This report covers a search among 13 crystals that contain tantalum for a density of states near the Fermi level of 0.37 states/eV per atom within 0.04 states/eV per atom. Each candidate is calculated separately with r2SCAN in the unnamed plane-wave code.

The table below gives the mean atomic mass of every candidate, known in advance.

```
candidate   structure  mean atomic mass (u)
Ta8Cr          I4/mmm                   167
Ta2WCN2          Amm2                    98
TaWGe            I4mm                   146
TaWCN            Pmm2                    98
TaAl3          P4/mmm                    65
TaAu7           Im-3m                   195
TaWC2            Imm2                    97
TaAlMoC         P-6m2                    79
Ta2AlCu        P4/mmm                   113
TaWC              R3m                   126
TaAlCoRu         P4mm                    92
ZrTaMo2Si4       Pmm2                    72
TiTaAl5W       P4/mmm                    68
```

The choice of candidates follows a trend seen earlier for crystals that contain tantalum. Where the mean atomic mass is higher, the density of states near the Fermi level is mostly higher as well. TaAlCoRu is calculated first and gives 0.50 states/eV per atom. The value exceeds the target. Next is TaAlMoC, which has a lower mean atomic mass (79 u). Result: 0.40 states/eV per atom. This is the crystal that was looked for, and the search ends.